At which biaxial strain in the (001) plane does the mean nearest-neighbour distance of ThReB4 (Cmmm) reach 2.0287 Å, within 0.0010 Å? Calculations with r2SCAN in the unnamed code answer this. Only the values -1, 0, +1 and +2 % can be sampled in the calculations.

At −1 %, the first run gives 2.0192 Å. The last value was too low. It is known that stretching a crystal usually moves its atoms apart. This points to 0 % as the next setting. The run gave 2.0288 Å. At 0 %, the value is 2.0288 Å. This meets the target of 2.0287 Å. The search took two runs. By interpolation, the value would be exactly 2.0287 Å at about −0.01 %.